### Shear strain between [100] and [001] needed for a given band gap in Al2AsP (P-4m2)

Question: at which shear strain between [100] and [001] does the band gap of Al2AsP (P-4m2) reach 1.07 eV, within 0.01 eV? Calculations with PBE in VASP answer it. Runs are possible only at the following settings: 0, +1.5, +3 and +4.5 %.

A first run at 0 % yields 1.27 eV. The value from the first run, taken at an end of the range, is too high. This leaves the settings on one side only, and +3 % comes next, giving 1.15 eV.

A linear estimate from the last two runs gives about +5.0 %. The next run uses the nearest setting, +4.5 %, and gives 1.07 eV. The result is close enough to 1.07 eV, and the search is complete after three runs.